Finding the pressure that gives Mo (bcc) the wanted Fermi velocity

Goal: the pressure that brings the Fermi velocity of Mo (bcc) to 8.17 ×10⁵ m/s, within 0.01 ×10⁵ m/s. Each run is a calculation with LDA in VASP 6.6.1. The calculations can be set up at 0, 2.5, 5, 7.5 and 10 GPa, and at no other settings.

The run at 2.5 GPa comes out at 8.15 ×10⁵ m/s. That is too low. With one run it is not yet clear which way to go, so a second run is made at 7.5 GPa. It gives 8.27 ×10⁵ m/s. Between 2.5 GPa and 7.5 GPa the value passes the target, so 5 GPa is next. It gives 8.21 ×10⁵ m/s. The available settings do not allow a result within the tolerance of the target. The two neighbours 2.5 GPa and 5 GPa bracket the target of 8.17 ×10⁵ m/s, but both miss it. The better of them is 2.5 GPa, with 8.15 ×10⁵ m/s. Drawing a straight line between their results, the target is reached at about 3.3 GPa.